We look for the share of Al replaced by Ga that brings the lattice parameter c of AlCdAsSe (R3m) to 21.057 Å, within 0.007 Å, using PET-OMat-S calculations in UPET. The accessible settings are limited to 0, 33.3, 66.7 and 100 %.

Starting at 66.7 %, the result is 21.020 Å. Since the value is too low and the direction is not yet known, the next run is at 0 %. It gives 20.913 Å. By a straight line through the last two points, the target lies at about 90 %. 100 % is nearest and gives 21.061 Å. The target 21.057 Å is met within the tolerance, and the search ends.

All runs described above, in the order they were made:

| share replaced (%) | c (Å) |
|---|---|
| 66.7 | 21.020 |
| 0 | 20.913 |
| 100 | 21.061 |